Reaching a target minimum direct gap in ZnTe (zinc blende) by varying the thickness of a film with (110) faces

Goal: a minimum direct gap of 2.354 eV for ZnTe (zinc blende), within 0.040 eV, by choosing the thickness of a film with (110) faces. Method: PBE+D3, run in VASP 6.6.1. The crystal structures were relaxed beforehand with r2SCAN. Only the settings 4.4, 8.7, 13.1 and 17.5 Å are open to us.

At 17.5 Å, the first run yields 1.542 eV. The search starts at the edge of the range of settings. That first value is already too low. So every remaining candidate lies on one side. Next comes 8.7 Å. The result is 1.834 eV.

The direction was correct. The step was too short. At 4.4 Å, further along, the value is 2.380 eV. The target was 2.354 eV. This result lies within the tolerance, so we stop after three runs.